The aim is to find which of 13 crystals that contain tantalum has a formation energy of −0.627 eV/atom, within 0.030 eV/atom. The formation energy is calculated with PET-OMat-S in UPET, one candidate at a time.

Earlier calculations provide the volume per atom for every candidate. These values are collected in the following table.

| candidate | structure | volume per atom (Å³) |
|---|---|---|
| TaNbAl10 | P312 | 16.306 |
| TaNb4W2Mo3 | Amm2 | 17.030 |
| TiTaVC3 | P3m1 | 10.168 |
| Ta2CrCN2 | P-6m2 | 10.286 |
| TaNbWSi6 | P2 | 14.350 |
| Zr3Ta3Pb4 | Amm2 | 22.522 |
| HfTa4NbC4 | C2/m | 13.182 |
| Ta8Ni3Pt | I4_122 | 16.185 |
| Ta2CrB2 | P4/mbm | 11.413 |
| TaNb2C3 | Amm2 | 11.704 |
| Ta2W | Fmmm | 17.473 |
| TiTaNbSi6 | P2 | 14.566 |
| TaRh3 | Cu3Au type | 14.746 |

The search is guided by a trend seen in earlier results for crystals that contain tantalum, where a larger volume per atom mostly comes with a higher formation energy.

The first calculation, for TaNbAl10, yields a formation energy of −0.195 eV/atom.

The value is above the target. The next candidate therefore has a smaller volume per atom: TaNb2C3, at 11.704 Å³, gives −0.168 eV/atom.

The result for TaNb2C3 moved away from the target, contrary to the rule of thumb, so the volume per atom is evidently not all that counts. The search continues. To bring the value down toward the target, we move to a smaller volume per atom with TiTaVC3, whose volume per atom is 10.168 Å³. Its result is −0.676 eV/atom.

A straight line through the last two results puts the target at a volume per atom of about 10.316 Å³. Of the crystals left, Ta2CrCN2 comes nearest (10.286 Å³), and it gives −0.612 eV/atom.

This is the crystal the search was looking for, so no further candidates need to be checked.